## Transverse strain of Al2Au (antifluorite) as a function of strain along [001] under uniaxial stress

The aim of this series of runs is to find the strain along [001] under uniaxial stress at which the transverse strain of Al2Au (antifluorite) reaches -0.303 %, within 0.060 %. Each run is a PBE calculation in GPAW 26.7.0. Calculations in this data set can be run only at -1.6, -0.8, +0.8 and +1.6 %, and no intermediate settings are available.

Starting at -1.6 %, the value obtained is 0.641 %.

The result up to here was too high. Given that a crystal that is stretched in one direction usually shrinks across it, the appropriate next setting was -0.8 %, and it gave 0.323 %.

A linear estimate from the last two runs places the target near +0.77 %, so the next run is made at the nearest available setting, +0.8 %. It yields -0.324 %.

At +0.8 % the calculation gives -0.324 %, close enough to -0.303 %, and the search ends after three runs.